The volume per atom of TaW3Si8 (Pmmm) is to reach 13.88 Å³, within 0.03 Å³, by choice of the biaxial strain in the (001) plane. Runs use PBEsol in SIESTA. The available settings are limited to 0, +1, +2 and +3 %.

First run at 0 %: 13.68 Å³. So far the result is too low, and because stretching a crystal usually gives it more volume, the search moves to +2 %: 14.12 Å³. A linear estimate through the last two results gives about +0.9 %. Nearest available is +1 %: 13.89 Å³. This is within the tolerance. The search is complete after three runs.